Let us find the thickness of a film with (11-20) faces at which GaAlAs2 (P3m1) reaches a mean nearest-neighbour distance of 2.394 Å, to within 0.002 Å. We try settings one at a time, calculating each with GPAW 26.7.0 at the r2SCAN level. Keep in mind that results can be obtained for 4, 8, 12 and 16 Å only, so those are the settings we can check.

The first run, at 16 Å, gives 2.439 Å. We began at one end of the range and got a value above the target. The search can only continue in one direction now. Trying 12 Å gives 2.433 Å.

The last step went the right way but not far enough, so we go further to 8 Å. This gives 2.424 Å. That step helped but fell short. Going on to 4 Å gives 2.393 Å. This meets the target of 2.394 Å within the tolerance, which took four runs in all.